The question was which pressure brings the mean nearest-neighbour distance of Ni3Cu3Sn2 (R-3m) to 2.5183 Å, give or take 0.0040 Å. I answered it with PBE runs in VASP. The calculations can only be done at 0, 4, 8 and 16 GPa, so those are the values to pick from.

At 0 GPa, the result was 2.5902 Å. So far the value is too high. Since pressure usually brings the atoms closer together, the next setting should be 4 GPa. It gives 2.5689 Å. From the last two runs, a linear estimate gives roughly 13.5 GPa. So I ran 16 GPa, the nearest setting. That gave 2.5180 Å. This lies within the tolerance of the target. The search took three runs.